SevenNet-0 calculations in SevenNet, one candidate at a time, are used to find which of 10 crystals of space group Cm that contain selenium reaches a maximum zone-centre phonon frequency without LO shift of 274.0 cm⁻¹ within 6.0 cm⁻¹. For guidance, the mean atomic mass of each candidate is listed:

```
candidate   mean atomic mass (u)
MgZnSe2                     61.9
Mg5Se2S3                    37.6
MgCd4Se2S3                  72.8
Hg5Se2S3                   125.7
Cd7HgSe8                   101.2
Mg6Te3SeS2                  56.0
CaMg2CdSe4                  64.6
Cd2PbTe2Se                 127.7
Zn5Te3Se2                   86.8
AlGaIn2Se6                  80.0
```

Earlier results for crystals of space group Cm that contain selenium show that a higher mean atomic mass mostly goes with a lower maximum zone-centre phonon frequency without LO shift, which guides the choice.

Cd2PbTe2Se is tried first, with a maximum zone-centre phonon frequency without LO shift of 158.0 cm⁻¹. Too low. A lower mean atomic mass is needed, so CaMg2CdSe4 (mean atomic mass 64.6 u) is calculated, giving 258.0 cm⁻¹. A linear estimate places the target near a mean atomic mass of 54.5 u. The closest remaining candidate, Mg6Te3SeS2 at 56.0 u, yields 323.0 cm⁻¹. A straight line through the last two results puts the target at a mean atomic mass of about 62.5 u. Of the remaining candidates, MgZnSe2 (61.9 u) comes nearest and gives 276.5 cm⁻¹. This crystal fulfils the requirement, and the search is complete after four runs.